## Tuning the mean nearest-neighbour distance of NiPtSi2 (Pmn2_1) through the biaxial strain in the (001) plane

The question here is which biaxial strain in the (001) plane brings the mean nearest-neighbour distance of NiPtSi2 (Pmn2_1) to 2.331 Å within 0.001 Å. It is answered with LDA calculations in VASP 6.6.1. The choice is limited to -2.4, -1.6, -0.8 and 0 %, because runs were possible only at these settings.

The search begins at -1.6 %, and the result there is 2.325 Å.

Up to this point the value was too low. It is known that stretching a crystal usually moves its atoms apart, so the search moved to 0 % and obtained 2.332 Å.

This meets the target within the tolerance, which ended the search.

An interpolation between the runs gives about -0.229 % as the setting for exactly 2.331 Å.